To settle which biaxial strain in the (0001) plane yields a mean nearest-neighbour distance of 2.0038 Å for GaInO3 (R-3), within 0.0020 Å, a series of PBEsol calculations was run in Quantum ESPRESSO. Because runs can only be performed at -1.6, -0.8, 0, +0.8 and +1.6 %, the question comes down to choosing among these settings.

Starting at 0 %, the calculation returns 1.9863 Å. It is known that stretching a crystal usually moves its atoms apart. Since the value found so far is too low, the search shifts accordingly to +0.8 %, where the result is 1.9945 Å. On a linear estimate, the target lies at about +1.71 %. The nearest setting that can be used is +1.6 %, and it gives 2.0034 Å. This result is close enough to the target of 2.0038 Å, and the search stops.